The question here is at which strain along [010] under uniaxial stress the volume per atom of MgZnSiO4 (Imma) reaches 9.62 Å³, within 0.01 Å³. We answer it with r2SCAN calculations in VASP 6.6.1. The available settings are limited to -2.4, -1.2, 0, +1.2 and +2.4 %.

Our first try is at 0 %, which gives 9.51 Å³. Our current value is too low, and stretching a crystal usually gives it more volume. The search therefore moves to +1.2 %, which gives 9.56 Å³. A straight line through the last two runs reaches the target at about +2.6 %. The nearest setting available is +2.4 %, which gives 9.61 Å³. The result falls within the tolerance, so the search is finished after three runs.